The question is at which pressure the band gap of ScGe3H3O6 (R3m) comes to 2.05 eV, within 0.01 eV. The runs use r2SCAN in GPAW. Runs are possible only at 0, 1.5, 3 and 6 GPa.

At 0 GPa, the first run gives 2.23 eV. The first run used a setting at one end of the range. Its value was too high. Only settings on one side remain. The next run uses 1.5 GPa. It gives 2.12 eV. A linear estimate from the last two runs gives about 2.5 GPa. The run is made at 3 GPa, the nearest setting. Result: 2.05 eV. This lies within the tolerance. The search is complete after three runs.